# Screening films that contain sulfur for ionisation energy

The target is an ionisation energy of 5.52 eV, within 0.05 eV, among 11 films that contain sulfur. Each candidate is calculated in turn with PBEsol, using VASP. Below, the band gap of each candidate is given as found in earlier calculations.

| candidate | crystal structure | film | band gap (eV) |
|---|---|---|---|
| WPbS4(001) | I4_1/a | 7.8 Å | 0.914 |
| PbS(001) | rock salt | 14.8 Å | 0.670 |
| Pb2SeS(100) | Pmn2_1 | 6.4 Å | 0.528 |
| NaYbS2(11-20) | R-3m | 3.9 Å | 3.086 |
| Mg3ZnS4(11-20) | P-6m2 | 8.4 Å | 2.208 |
| Hg5Te2Se2S(11-20) | R3m | 6.6 Å | 0.717 |
| MgS2(11-20) | R-3m | 9.8 Å | 1.060 |
| Zn2SeS(10-10) | P6_3mc | 13.4 Å | 1.532 |
| MgCd3Te2S2(11-20) | R3m | 6.5 Å | 1.697 |
| KCuS2(100) | Cmcm | 5.4 Å | 0.857 |
| Pb2TeS(110) | P4/mmm | 12.6 Å | 0.503 |

Among films that contain sulfur, a larger band gap has mostly gone with a higher ionisation energy in earlier results, and the search uses this to choose.

1. A first calculation, for Pb2TeS(110), yields 4.51 eV.
2. With the result too low, MgCd3Te2S2(11-20) is chosen for its larger band gap of 1.697 eV. It returns 5.59 eV.
3. The last two points, taken on a straight line, suggest a band gap of about 1.620 eV. The best remaining match is Zn2SeS(10-10), with 1.532 eV, and its result is 5.51 eV.

Here the crystal that was looked for is found, and no further candidates are needed.